### In search of the right share of Ge replaced by Si: the formation energy of Ge3C2 (Imm2)

For Ge3C2 (Imm2), I searched for the share of Ge replaced by Si that sets its formation energy to 0.0633 eV/atom, within 0.0300 eV/atom, using LDA in SIESTA 5.4.2. Only the following settings could be computed: 0, 16.7, 66.7, 83.3 and 100 %.

I started at 0 % and got 0.5466 eV/atom.
At the edge of the available range, the first setting gives a value above the target. The search is thus restricted to one side. Setting 66.7 % is tried next and yields 0.1256 eV/atom.
Drawing a straight line through the last two results, I expect the target near 77 %. I ran the closest available setting, 83.3 %, and got -0.0025 eV/atom.
In the end no setting did the job. 66.7 % and 83.3 % are neighbours in the range, and the target of 0.0633 eV/atom lies between their results, but neither lands within the tolerance. The closer of the two is 66.7 %, with 0.1256 eV/atom. A straight line between them would reach the target at about 75 %.